## Adjusting pressure to reach a target elastic constant C44 for TiRu (CsCl type)

To identify the pressure giving an elastic constant C44 of 107 GPa (tolerance 1 GPa) for TiRu (CsCl type), we performed PBEsol calculations in VASP at several settings. Runs are available at 0, 3, 6 and 9 GPa and at no other settings.

The first run, at 0 GPa, gives 95 GPa.
An undershoot at the very first run, which used the outermost setting, leaves a single direction open. Moving one step in that direction, to 6 GPa, gives 103 GPa.
A straight line through the last two runs reaches the target at about 9.0 GPa. The nearest available setting is 9 GPa, which gives 107 GPa.
With the target of 107 GPa now matched within the tolerance, the search ends after three runs.